I was looking for one among 12 crystals that contain cobalt with a volume per atom of 11.50 Å³, to within 0.30 Å³. Each candidate was calculated in turn in SIESTA 5.4.2 using PBEsol.

Here is the mean atomic mass for each candidate, which was known beforehand.

```
candidate	mean atomic mass (u)
SrCaCo2O5 (Pmmm)	36.2
InCo4Ge3 (R3)	71.1
TiTaCo2Si2 (P2_1/m)	67.1
MnCoPtRu (P4mm)	102.5
Fe2Co3Pt3 (P4mm)	109.2
CoAs6Te2 (P-62m)	84.9
MgCo2O3 (Imm2)	31.7
TaAl2CoNi2 (Amm2)	68.5
ZrCoSb (half-Heusler)	90.6
CoAgO2 (P6_3/mmc)	49.7
LuGa5Co (P4/mmm)	83.2
TiAlFeCo (F-43m)	47.4
```

For crystals that contain cobalt, a higher mean atomic mass had mostly gone with a larger volume per atom in earlier results. I chose candidates with that in mind.

1. First I calculated ZrCoSb. Its volume per atom was 18.24 Å³.
2. Too high, so I moved to a lower mean atomic mass and tried MgCo2O3, whose mean atomic mass is 31.7 u. The result was 11.36 Å³.

That was within the tolerance of the target, so this crystal was the one I was looking for.